Locating a target transverse strain for Sn2Bi2O7 (Fd-3m) by scanning the strain along [001] under uniaxial stress

For Sn2Bi2O7 (Fd-3m), the strain along [001] under uniaxial stress giving a transverse strain of -0.32 % within 0.06 % is sought through PBE calculations in VASP. The accessible settings are limited to -2, -1, +1 and +2 %.

Starting from -2 %, the result is 0.59 %.

Physical reasoning sets the next step: a crystal that is stretched in one direction usually shrinks across it. As the value is too high, the search continues at -1 % and obtains 0.29 %.

Following a straight line through the latest pair of runs points to roughly +1.0 %. The calculation at +1 % returns -0.28 %.

Agreement with the target of -0.32 % is within the tolerance, which concludes the search after three runs.

Below, the runs appear in the order in which they were made.

```
strain (%)  transverse strain (%)
-2                           0.59
-1                           0.29
1                           -0.28
```